We sought the biaxial strain in the (100) plane at which the minimum direct gap of BaSrTi2O6 (P4/mmm) reaches 1.968 eV within 0.005 eV, using PBE calculations in CP2K. All structures used here were relaxed beforehand with PBEsol. Calculations are available only at the following settings: -1.2, 0, +1.2 and +2.4 %.

At −1.2 %, the calculation gives 2.073 eV. A value above the target at the limiting setting restricted the search to the settings on the opposite side. Accordingly, 0 % was chosen for the second run, and it gave 2.072 eV. Continuing in the same direction, the calculation at +2.4 % gives 1.966 eV. This agrees with the target of 1.968 eV within the tolerance, and the search ends after three runs.